We seek a crystal with a band gap of 3.510 eV, within 0.100 eV, among 9 crystals of space group P2_1/m. Each candidate is calculated in turn with PBEsol, using GPAW 26.7.0. All calculations start from structures that had been relaxed with rev-vdW-DF2. For each candidate the mean atomic mass is known in advance, as listed below.

| candidate | mean atomic mass (u) |
|---|---|
| Ca3SO6 | 25 |
| Ge3SO6 | 35 |
| Cd3SO6 | 47 |
| GeSnSe2 | 87 |
| Sn3SO6 | 48 |
| SnPbO2 | 89 |
| Ge2SeS | 64 |
| Pb3SO6 | 75 |
| CrMoO6 | 30 |

In crystals of space group P2_1/m, the band gap and the mean atomic mass have mostly varied in opposite directions in earlier results. The search relies on this tendency when choosing candidates.

First, GeSnSe2 is examined. Its band gap is 0.493 eV. The result is below the target. Moving to a lower mean atomic mass leads to CrMoO6, whose mean atomic mass is 30 u. The calculation gives 1.340 eV. Since the result is too low, a candidate with a lower mean atomic mass is chosen. Ca3SO6 has a mean atomic mass of 25 u and gives 3.562 eV. This is the crystal that was looked for. No further candidate needs to be examined.